This search covers 10 point defects in crystals that contain selenium and targets a maximum gap near the Fermi level of 1.05 eV within 0.04 eV. The maximum gap near the Fermi level is calculated for each candidate in turn, with vdW-DF-cx in SIESTA 5.4.2.

Earlier calculations provide the following distances to the site's neighbours for the candidates.

```
candidate,crystal structure,defect,mean distance to neighbours (Å)
Mg5ZnSe6,Cmmm,8.33% Br,2.881
Zn2SeS,P3m1,5.56% Al,2.373
GeSb2Se4,–,"Sn-doped, sheet, cell of 28 atoms",2.960
HfSeS,P3m1,"11.1% Ga, +1% biaxial strain in the (0001) plane",2.600
Al4Se3S,R3m,"Ga-doped, cell of 32 atoms",2.505
W2TeSe3,P3m1,16.7% Sb,2.812
In2SeS,R3m,"As-doped, cell of 28 atoms",2.637
Zn4CdSe2S3,R3m,"As-doped, cell of 30 atoms",2.402
Mg4TeSeS2,P3m1,"12.5% As, −2% biaxial strain in the (0001) plane",2.545
ZrSe2,CdI2 type,"11.1% Lu, +0.75% biaxial strain in the (0001) plane",2.764
```

Earlier results for point defects in crystals that contain selenium show that those with a larger distance to the site's neighbours mostly have a smaller maximum gap near the Fermi level, which guides our choice among them.

The first result, for As-doped In2SeS, is 0.21 eV. The result is below the target. Next is As-doped Zn4CdSe2S3, with a smaller distance to the site's neighbours of 2.402 Å, giving 1.06 eV. This is the crystal we were after, which completes the search.